## The onset of strong absorption of crystals that contain hafnium and the search for a match

Can one of 8 crystals that contain hafnium reach an onset of strong absorption of 4.4 eV? A match within 0.1 eV counts. We test candidates one after another with PBEsol, run in VASP.

The minimum direct gap of every candidate is already known from earlier calculations. Here they are.

| candidate | minimum direct gap (eV) |
|---|---|
| HfSnPb2O6 (P4/mmm) | 2.44 |
| BaHfAs2O8 (P-3m1) | 3.80 |
| BaHfN2O8 (P-3m1) | 3.11 |
| Zr3HfO8 (I-42m) | 4.11 |
| HfGeO3 (cubic perovskite) | 1.83 |
| HfPbO3 (cubic perovskite) | 2.39 |
| BaHfP2O8 (P-3m1) | 4.55 |
| BaHfSb2O8 (P-3m1) | 2.41 |

A rule of thumb guides the next pick. In earlier results for crystals that contain hafnium, those with a larger minimum direct gap mostly have a higher onset of strong absorption.

The first candidate is HfPbO3. Its onset of strong absorption comes out at 3.2 eV. To bring the value up, we need a larger minimum direct gap. BaHfAs2O8 has 3.80 eV and gives 4.9 eV. A linear estimate points to a minimum direct gap near 3.39 eV. The nearest remaining candidate is BaHfN2O8, with 3.11 eV. Its result is 4.4 eV. That matches the target of 4.4 eV. The search ends here, after three runs.